Among 13 crystals that contain zirconium, a crystal with a volume per atom of 21.934 Å³ within 0.600 Å³ is sought. The candidates are calculated one after another with PBE in the unnamed code. The following table gives the mean atomic mass of every candidate, which is known in advance.

| candidate | structure | mean atomic mass (u) |
|---|---|---|
| Zr3H2 | P6/mmm | 55.1 |
| ZrPb2O5 | Pmmn | 73.2 |
| ZrB2 | Cmmm | 37.6 |
| Zr4PdGe | P4/mmm | 90.7 |
| ZrO2 | C2/c | 41.1 |
| Mg3ZrN3 | P-62m | 29.5 |
| ZrB4C | Amm2 | 24.4 |
| Na3ZrB | Pm-3m | 34.2 |
| ZrTl2F | I4/mmm | 129.7 |
| ZrC4 | P6/mmm | 27.9 |
| ZrTi3O8 | P-4m2 | 30.2 |
| Zr7B | P-6m2 | 81.2 |
| Zr2BiP2 | I4/mmm | 90.7 |

Among crystals that contain zirconium, a higher mean atomic mass has been found in earlier results to go mostly with a larger volume per atom, and the selection was guided accordingly. The first candidate is ZrB2, for which a volume per atom of 14.636 Å³ is obtained. The result lies below the target. Accordingly, Zr7B, whose mean atomic mass of 81.2 u is higher, is calculated next and gives 21.713 Å³. This crystal is therefore the one that was sought, and the search was concluded after two runs.